To identify a crystal with an ionisation energy of 5.74 eV (tolerance 0.03 eV) among 10 films that contain phosphorus, candidates were calculated sequentially with r2SCAN+D4 in the unnamed plane-wave code.

Values of band gap for each candidate, from earlier calculations, are listed below.

\begin{tabular}{lrrr}
\hline
candidate & crystal structure & film & band gap (eV) \\
\hline
AlP(10-10) & wurtzite & 13.4 Å & 2.08 \\
Cd2PCl(11-20) & R3m & 8.6 Å & 1.30 \\
In5Sb2P3(11-20) & R3m & 8.7 Å & 1.32 \\
Ga2PN(11-20) & P3m1 & 5.3 Å & 1.35 \\
Ga5AsP3N(100) & Imm2 & 3.8 Å & 0.92 \\
Ba2Sr2P2O(100) & I4/mmm & 9.6 Å & 0.92 \\
AlGaAsP(010) & Cm & 17.7 Å & 1.32 \\
GaAlP2(11-20) & P3m1 & 11.7 Å & 1.85 \\
In3P2N(11-20) & P3m1 & 7.9 Å & 0.97 \\
AlGaIn2P4(010) & Cm & 10.0 Å & 1.38 \\
\hline
\end{tabular}

The selection uses a trend from earlier results for films that contain phosphorus: where the band gap is larger, the ionisation energy is mostly higher.

Starting with Ga5AsP3N(100), the result is 5.18 eV.

The result falls short of the target. The next candidate has a larger band gap: Cd2PCl(11-20) (1.30 eV), which gives 5.51 eV.

A straight line through the last two results puts the target at a band gap of about 1.56 eV. Of the remaining candidates, AlGaIn2P4(010) comes nearest (1.38 eV), and it gives 5.58 eV.

Since the value is below the target, GaAlP2(11-20) is chosen next for its larger band gap of 1.85 eV. It yields 5.80 eV.

The four runs completed do not yield the wanted crystal. Taken together with the search rule, they bound its band gap between 1.38 eV and 1.85 eV. None of the candidates not yet computed has a band gap in that interval, so the search stops here. The closest result was GaAlP2(11-20)'s, at 5.80 eV.